On the share of Nb replaced by V required for a prescribed lattice parameter a of TaNb5N6 (P-62m)

Using UPET 0.3.1 at the PET-OMAD-S level, we search for the share of Nb replaced by V at which the lattice parameter a of TaNb5N6 (P-62m) equals 4.825 Å within 0.010 Å. Calculations could be carried out only at 0, 20, 60, 80 and 100 %.

At 0 %, the first result is 5.121 Å. A result that is too high at the outermost setting leaves only one direction open. The subsequent run therefore used 20 %, for which the value was 5.071 Å.

The change was in the correct direction yet insufficient. Continuing to 80 % yields 4.886 Å. The straight line through the preceding two runs meets the target at roughly 100 %. At the nearest available setting, 100 %, the result is 4.828 Å. This value lies within the tolerance, and the search therefore ends after four runs.